### Tuning the lattice parameter a of ReW2MoS8 (P-6m2) by pressure

The aim is the pressure at which ReW2MoS8 (P-6m2) has a lattice parameter a of 3.1616 Å, within 0.0010 Å. Runs with rev-vdW-DF2 in CP2K 2026.2 are used to find it. Runs are available only at 0, 0.5, 1, 1.5 and 2 GPa.

A first calculation at 0 GPa yields 3.1713 Å. It is known that pressure usually shortens the lattice parameters. The value so far being too high, 0.5 GPa was chosen next and gave 3.1662 Å. A linear estimate points to roughly 0.95 GPa, so the next run is at the nearest setting, 1 GPa. It gives 3.1613 Å. This meets the target of 3.1616 Å within the tolerance, and the search stops after three runs.

The table below lists all runs described above, in the order in which they were made.

```
pressure (GPa)	a (Å)
0	3.1713
0.5	3.1662
1	3.1613
```